The band gap of 12 films that contain antimony is calculated one candidate at a time, with r2SCAN in VASP 6.6.1, until one reaches 0.54 eV within 0.04 eV. For each candidate, the mean nearest-neighbour distance from earlier calculations is:

```
candidate           crystal structure    film  mean nearest-neighbour distance (Å)
OsSb2(100)                       Pnnm  11.9 Å                                 2.60
AlIn2SbP2(11-20)                P-3m1   5.7 Å                                 2.60
YPtSb(110)               half-Heusler   9.2 Å                                 2.76
InAlSb2(11-20)                    R3m   6.7 Å                                 2.71
B5Sb2AsP2(11-20)                  R3m   6.9 Å                                 2.01
GeSb2Te2Se2(10-11)               R-3m   3.5 Å                                 2.76
Al3Ga2Sb4P(11-20)                 R3m   8.5 Å                                 2.56
AlGa2Sb3(100)                   I-4m2   8.8 Å                                 2.65
Al4GaSb4As(010)                    Cm   8.7 Å                                 2.57
In3Sb2As(010)                    Imm2   6.8 Å                                 2.73
In3SbAsP(010)                    Imm2   6.6 Å                                 2.64
La2Sb(100)                     I4/mmm   4.6 Å                                 3.23
```

For films that contain antimony, earlier results link a larger mean nearest-neighbour distance to a smaller band gap in most cases. The choice follows this rule.

The first candidate is AlIn2SbP2(11-20), with a band gap of 0.00 eV. The value falls short of the target, so the next candidate has a smaller mean nearest-neighbour distance. B5Sb2AsP2(11-20), at 2.01 Å, gives 0.56 eV. That is close enough to the target, and this crystal is the one looked for.